### Search over pressure for a target lattice parameter c in PbF4 (I4/mmm)

At which pressure does the lattice parameter c of PbF4 (I4/mmm) come to 6.96 Å, within 0.05 Å? vdW-DF-cx calculations in SIESTA were used to find out. The available runs covered 0, 2, 4 and 8 GPa, and nothing in between or beyond.

The first run, at 0 GPa, gave 8.03 Å. Because pressure usually shortens the lattice parameters, and because the value so far was too high, the search continued with 4 GPa. This run gave 7.29 Å.

The step had not gone far enough. Going on to 8 GPa gave 6.98 Å. This satisfied the target value, 6.96 Å, within the tolerance. The search was stopped after three runs.